Matching a target density of states near the Fermi level within crystals of space group Cmmm

This search covers 13 crystals of space group Cmmm. It looks for a density of states near the Fermi level of 0.25 states/eV per atom, within 0.02 states/eV per atom. Each run is an r2SCAN calculation in the unnamed code for a single candidate. Each crystal structure was first relaxed with PBEsol. The present values were calculated afterwards.

For each candidate, the mean atomic mass is already known. It is given below.

| candidate | mean atomic mass (u) |
|---|---|
| NbVO4 | 34.6 |
| VMnO4 | 28.3 |
| RhIrO4 | 59.9 |
| TaNF | 71.3 |
| Fe5Ni | 56.3 |
| TaNb3Ru4 | 108.0 |
| TiMo | 71.9 |
| ZrHfV4Co4 | 70.9 |
| Al5Co2Ni3 | 42.9 |
| CoNi2Pt | 92.8 |
| NbSbS4 | 57.2 |
| TaRuO4 | 57.7 |
| TaNbO4 | 56.3 |

The choice of candidates relies on earlier results for crystals of space group Cmmm. There, the density of states near the Fermi level mostly rises with the mean atomic mass. Those with a higher mean atomic mass mostly have a higher density of states near the Fermi level.

1. The first calculation is for NbVO4. The result is 0.41 states/eV per atom.
2. Since the value is too high, VMnO4 follows. Its mean atomic mass of 28.3 u is lower. The calculation gives 0.25 states/eV per atom.

Its value meets the target of 0.25 states/eV per atom within the tolerance. The search stops with this crystal.